The aim is to find which of 8 crystals of space group R3 has a formation energy of -0.9380 eV/atom, within 0.0400 eV/atom, calculating one candidate at a time with SevenNet-l3i5 in SevenNet 0.13.0.

For all candidates the mean atomic mass is known in advance, as the table shows.

```
candidate      mean atomic mass (u)
Li2PbTeO6                        44
Ni6IrRuSi6Ge2                    60
Zn3Al2S6                         40
FePt3Si4                         94
Pt4Bi7Sb                        197
ScAl5N6                          22
Mg6Se5S                          48
Ti2Al9NiPt3                      66
```

In earlier results for crystals of space group R3, mean atomic mass and formation energy mostly rise together: a higher mean atomic mass goes with a higher formation energy. This guides the choice.

The first candidate is FePt3Si4, with a formation energy of -0.5047 eV/atom.

Too high. Next is Zn3Al2S6, whose mean atomic mass of 40 u is lower, with a result of -0.9275 eV/atom.

The search is complete after two runs, since this crystal meets the target.